### Ag (fcc): finding the isotropic strain that gives a chosen shortest interatomic distance

Using LDA in the unnamed plane-wave code, I searched for the isotropic strain that brings the shortest interatomic distance of Ag (fcc) to 2.745 Å, within 0.006 Å. Runs can be done at -3, -2.5, -2, -1.5, -1, -0.5, 0, +0.5, +1, +1.5, +2, +2.5 and +3 % and at no other setting.

I started at −1 %, which gave 2.801 Å. The value so far is too high. Since stretching the lattice lengthens the bonds, I moved to −1.5 %, which gave 2.787 Å.

Following a straight line through the last two runs leads to about −3.00 %. The nearest available setting, −3 %, gave 2.744 Å. Since this lies within the tolerance, no further runs were needed. The search took three runs in total.